# Tuning the minimum direct gap of InCuO2 (P6_3/mmc) through the biaxial strain in the (11-20) plane

The target is a minimum direct gap of 0.598 eV for InCuO2 (P6_3/mmc). A deviation of up to 0.010 eV is acceptable. We change the biaxial strain in the (11-20) plane and calculate with LDA in CP2K. The structures used here were not relaxed with the same method. They were relaxed beforehand with PBEsol. Only the following settings can be chosen for a run: -1.6, -0.8, 0 and +0.8 %.

First we try 0 %. We obtain 0.676 eV.

This value is too high. One run does not tell us which way to go. So we make a second run at -0.8 %, which gives 0.736 eV.

Let us use a straight line through the last two results. It suggests about +1.04 %. The closest setting we can run is +0.8 %. The result there is 0.605 eV.

That is what we wanted. The target of 0.598 eV is reached within the tolerance, and the search ends after three runs.